Searching among crystals of two elements for a given minimum direct gap

The question addressed here is which of 10 crystals of two elements has a minimum direct gap of 2.120 eV, within 0.100 eV. The minimum direct gap is calculated with BLYP in Quantum ESPRESSO 7.5 for one candidate at a time. The geometries were not relaxed anew here, but taken from an earlier relaxation with PBE.

Each candidate's mean atomic mass is available beforehand and is given in the following table.

```
candidate,mean atomic mass (u)
SiC (wurtzite),20.0
ZrO2 (Pca2_1),41.1
Rb2O (R-3m),62.3
WO3 (P4/nmm),58.0
ZrO2 (P4_2/nmc),41.1
Ga2O3 (C2/m),37.5
Si4Sn (R-3m),46.2
SiC (P6_3mc),20.0
HgTe (P3_221),164.1
GaN (zinc blende),41.9
```

Previous results for crystals of two elements suggest an opposing trend: where the mean atomic mass is higher, the minimum direct gap is mostly smaller, and the search draws on this. For the first candidate, Si4Sn, the result is 0.292 eV. With the value too low, the next choice is SiC (wurtzite), which has a lower mean atomic mass of 20.0 u and gives 4.202 eV. A linear estimate based on the last two results suggests a mean atomic mass of about 34.0 u. Of the remaining crystals, Ga2O3 (37.5 u) lies nearest to this, and its result is 2.099 eV. This is accordingly the crystal that the search set out to find.